Picking from crystals of space group Imm2 that contain oxygen the crystal closest to a target maximum zone-centre phonon frequency without LO shift

We look among 13 crystals of space group Imm2 that contain oxygen for one whose maximum zone-centre phonon frequency without LO shift is 621.87 cm⁻¹, to within 10.00 cm⁻¹. Each candidate is calculated separately with MACE-MPA-0 in MACE 0.3.16. Here is the mean nearest-neighbour distance of each candidate, known from earlier calculations:

```
candidate,mean nearest-neighbour distance (Å)
SrHfAl2O6,1.9703
Ba3In2Te3O3,2.5649
HfTi2MoO8,1.9769
Mg2Cu2SiGeO8,1.8221
KCu2AuO2,2.0662
Zr2Si3O10,1.7058
ZrHfTiO6,2.1397
SrZrAl2O6,1.9753
BaSrRu2O6,2.1351
MgCdSn2O4,2.1029
SrTiAl2O6,1.9219
Na2La2Sb2O,2.7057
TiSnPb2O6,2.0602
```

Among crystals of space group Imm2 that contain oxygen, a larger mean nearest-neighbour distance has mostly gone with a lower maximum zone-centre phonon frequency without LO shift in earlier results, so the search uses that.

1. Zr2Si3O10 first. Its maximum zone-centre phonon frequency without LO shift is 1024.68 cm⁻¹.
2. Too high, so we go to a larger mean nearest-neighbour distance: ZrHfTiO6 (2.1397 Å), which gives 644.15 cm⁻¹.
3. Above target. Next is Ba3In2Te3O3, with a larger mean nearest-neighbour distance of 2.5649 Å. Result: 548.32 cm⁻¹.

So this is where the search stops. Going by the results so far and the rule we used to pick candidates, the crystal we want should have a mean nearest-neighbour distance between 2.1397 Å and 2.5649 Å. None of the untried candidates falls in that range. The closest we got was ZrHfTiO6's, at 644.15 cm⁻¹.